This entry documents a search among 16 crystals that contain silicon for a mean nearest-neighbour distance of 2.67 Å (tolerance 0.03 Å), evaluating candidates individually with RPBE in VASP.

The candidates and their known mean atomic mass are as follows.

```
candidate             mean atomic mass (u)
VGaSi2O8 (I-4m2)                        25
WMoSi (half-Heusler)                   103
Co2RuSi6 (I4/mmm)                       43
RuWSi (half-Heusler)                   104
SiC (zinc blende)                       20
Si2PbN4 (I-42d)                         46
ZrTi2VSi2Ge2 (Pmm2)                     55
Si3Sn (R3m)                             51
Si11Ge (Cm)                             32
Pt2Si3 (P6_3/mmc)                       95
NiSi (P4/mmm)                           43
TiWSi4 (F222)                           57
Ti2CoSi (F-43m)                         46
CoNiSi4 (P4/nmm)                        38
TiSi2 (Immm)                            35
TaSi2 (I4/mmm)                          79
```

Earlier results for crystals that contain silicon show that those with a higher mean atomic mass mostly have a larger mean nearest-neighbour distance. This guides the choice of the next candidate. For Si3Sn, the first crystal calculated, the mean nearest-neighbour distance is 2.45 Å. Since the result is below target, TiWSi4 is chosen for its higher mean atomic mass of 57 u. It gives 2.53 Å. Too low, so the search moves to a higher mean atomic mass. TaSi2, with 79 u, gives 2.70 Å. This value lies within the tolerance, which identifies the crystal sought. The search stops after three runs.